**GaP (zinc blende): the biaxial strain in the (001) plane needed for a wanted density**

The aim is to find the biaxial strain in the (001) plane at which GaP (zinc blende) has a density of 4.20 g/cm³, to within 0.01 g/cm³. I use PBEsol in Quantum ESPRESSO. The settings I can compute are limited to -1.5, -0.75, 0, +0.75 and +1.5 %.

Run one, at 0 %: 4.16 g/cm³. Result so far: too low. It is known that stretching a crystal usually lowers its density, which points to −0.75 %. That run gives 4.19 g/cm³. The value is close enough to 4.20 g/cm³, so I end the search after two runs.